This section concerns the thickness of a film with (001) faces needed for the electron affinity of MgTa2O6 (P4_2/mnm) to reach 4.982 eV, within a tolerance of 0.050 eV. I ran PBE calculations in CP2K at successive settings. The structures used here had been relaxed with PBEsol in advance. Calculations can be carried out only at the following settings: 4.6, 9.2, 13.8 and 18.4 Å.

I started the search at 4.6 Å, which gave 5.722 eV. Starting from an extreme setting gave a value that was too high. With every remaining setting on one side, 13.8 Å was tried next, and the result was 4.767 eV.

The runs at 4.6 Å and 13.8 Å fall on either side of the target. I therefore tried 9.2 Å, in between, and found 4.974 eV. This lies within the tolerance around the target of 4.982 eV, so I ended the search after three runs.